The exercise asked which of 12 crystals of three elements had a mean nearest-neighbour distance of 2.05 Å, within 0.05 Å. The mean nearest-neighbour distance was calculated with MACE-MPA-0 in MACE, one candidate at a time. The mean atomic mass of each candidate was already known and was listed in the table below.

| candidate | mean atomic mass (u) |
|---|---|
| AlInP2 (R-3m) | 51 |
| LaAuS2 (Pnnm) | 100 |
| NaBiTe2 (P4/mmm) | 122 |
| Y2GaN3 (P3m1) | 48 |
| Na3CuBr4 (P-43m) | 57 |
| MnNi2Mo (Pmmm) | 67 |
| Ti3SnO8 (C222) | 33 |
| MnInF4 (P-43m) | 41 |
| LaSn2O6 (I-42m) | 52 |
| MoSnO5 (Amm2) | 42 |
| Zr2SiC (Pmmn) | 56 |
| BaHgTe2 (R-3m) | 148 |

Among crystals of three elements, earlier results showed that the mean nearest-neighbour distance was mostly larger where the mean atomic mass was higher. The search followed this trend. We began with Na3CuBr4 and obtained 2.64 Å. The last value exceeded the target, so Ti3SnO8, with its lower mean atomic mass of 33 u, was calculated next, giving 1.96 Å. Drawing a straight line through the last two results, we estimated that the target lay at a mean atomic mass of about 36 u. The closest remaining candidate was MnInF4 (41 u), which gave 2.04 Å. This crystal met the target within the tolerance, and the search ended after three runs.